Which of 10 crystals of three elements has a band gap of 2.8 eV, within 0.1 eV? Candidates are calculated one at a time with G0W0@PBE in VASP. Before these calculations, the structures were relaxed with PBEsol. The mean atomic mass is available for all candidates and appears in the following table.

| candidate | structure | mean atomic mass (u) |
|---|---|---|
| BaLiP | P-62m | 58 |
| NaNbO3 | Amm2 | 33 |
| CaTiO3 | R3m | 27 |
| YNbO4 | P-4m2 | 41 |
| Ga2HgSe4 | I-4 | 94 |
| Al3GaO6 | R-3 | 25 |
| In2HgSe4 | I-4 | 107 |
| Sc3AlN4 | C2/m | 27 |
| CsSnI3 | cubic perovskite | 126 |
| GeSnSe4 | I-4 | 85 |

Among crystals of three elements, a higher mean atomic mass mostly goes with a smaller band gap. This is known from earlier results. We use it to choose the next candidate.

Candidate 1 is CaTiO3. Its band gap is 4.1 eV. This result is too high, so the next candidate should have a higher mean atomic mass. It is BaLiP, with a mean atomic mass of 58 u, and gives 1.4 eV. Drawing a straight line through the last two results gives a mean atomic mass near 42 u. YNbO4, with a mean atomic mass of 41 u, is the nearest candidate left and yields 2.9 eV. The result agrees with the target of 2.8 eV within the tolerance. This crystal is the one looked for.